Using the unnamed code with r2SCAN, candidates from 14 crystals of space group C2/m are calculated one by one until one has an electronic permittivity of 3.339 within 0.080.

From earlier calculations, each candidate has a known band gap:

```
candidate   band gap (eV)
YNbO4               3.837
MgZn4O5             2.091
Si3GeO8             4.901
MgSb2O6             2.103
Al2Ga2SnO8          3.725
Al2GaAg3O6          1.647
SnO2                1.834
Ba2LaTaO6           4.129
Na3Y2ScO6           4.913
Ca2LaTaO6           3.943
GaIn2Ag3S6          1.385
CsTlO               1.792
Al2O3               5.551
NbAlO4              4.042
```

Earlier results for crystals of space group C2/m show that those with a larger band gap mostly have a lower electronic permittivity. This guides the choice. First up: MgZn4O5, with an electronic permittivity of 4.343. Too high. Turning to a larger band gap, the next candidate is Al2Ga2SnO8 (3.725 eV), which gives 3.322. The search ends here, after two runs: this crystal meets the target, 3.339.